Electron mean free path at 300 K of TiGa3 (I4/mmm) as a function of biaxial strain in the (001) plane

At which biaxial strain in the (001) plane does the electron mean free path at 300 K of TiGa3 (I4/mmm) reach 13.44 nm, to within 0.10 nm? Calculations with PBEsol in the unnamed code answer this. No setting other than -0.5, 0, +0.5 and +1 % can be run.

A first run is made at 0 %. It gives 12.83 nm. That is too low, and one run does not show which way to go. A second run at -0.5 % gives 13.49 nm. This is close enough, and the search ends. An interpolation between the runs gives about -0.462 % for exactly 13.44 nm.